Of 8 crystals that contain tantalum, one was sought with a formation energy of −2.25 eV/atom, within 0.06 eV/atom. The formation energy was calculated candidate by candidate, using r2SCAN in VASP 6.6.1.

Known from previous calculations, the mean nearest-neighbour distance of the candidates was as follows.

| candidate | structure | mean nearest-neighbour distance (Å) |
|---|---|---|
| TaVBi2O8 | I-4m2 | 1.89 |
| TaAlS4 | I4_1md | 2.36 |
| TaNbW4 | Cmmm | 2.74 |
| TaNbP2 | P-6m2 | 2.54 |
| TaVMoC2 | R3m | 2.12 |
| YTaS4 | C2/c | 2.43 |
| TaIrGe | half-Heusler | 2.59 |
| TaW3Mo2 | Amm2 | 2.74 |

Guide for the choice: in earlier results for crystals that contain tantalum, those with a larger mean nearest-neighbour distance mostly also had a higher formation energy.

First candidate: TaVMoC2. Its formation energy came out as −0.47 eV/atom.

Result too high. Moved to a smaller mean nearest-neighbour distance with TaVBi2O8 (1.89 Å): −2.21 eV/atom.

That matched the target of −2.25 eV/atom within the tolerance, and the search among crystals stopped here.